### Dependence of the density of SiGe3 (P3m1) on biaxial strain in the (0001) plane

We determine the biaxial strain in the (0001) plane at which the density of SiGe3 (P3m1) reaches 4.60 g/cm³, within 0.01 g/cm³, using PBE calculations in VASP 6.6.1. Calculations are available only at -2.25, -1.5, -0.75 and 0 %.

The first run, at -0.75 %, gives 4.49 g/cm³.

The value so far is too low. Since stretching a crystal usually lowers its density, the next run used -1.5 %, which gave 4.54 g/cm³.

From the last two runs, a linear estimate puts the target at about -2.40 %. The closest available setting is -2.25 %, which gives 4.60 g/cm³.

This value falls within the tolerance, and no further runs are needed.